The aim is to identify, among 11 crystals that contain zinc, one with a minimum direct gap of 1.526 eV within 0.100 eV, and to this end the candidates are calculated one at a time with r2SCAN in VASP 6.6.1. The crystal structures used in these calculations had previously been relaxed with PBEsol. Already known for each candidate is the mean atomic mass, which the following table lists.

```
candidate   structure  mean atomic mass (u)
Mg2ZnHgTe4         Cm                   103
MgZn5Te6           R3                    93
ZnCdSn2O4        Pmm2                    60
Ta2Zn2O7        Fd-3m                    55
HfZn2SiO6          R3                    43
Zn4SiGeO8         I-4                    35
ZnGa4CdO8       F-43m                    42
Zn2CdTe3        I-4m2                   104
Zn5Se2S3          R3m                    58
BaZnO2         P3_121                    59
ZrZnO3            R3c                    41
```

The choice of candidates is guided by earlier results for crystals that contain zinc, in which the minimum direct gap is mostly smaller where the mean atomic mass is higher.

1. The search begins with ZnGa4CdO8, whose minimum direct gap comes out as 2.655 eV.
2. With the value too high, the next choice is ZnCdSn2O4, which has a higher mean atomic mass of 60 u and gives 1.510 eV.

This crystal is therefore the one that was sought, and the search ends here.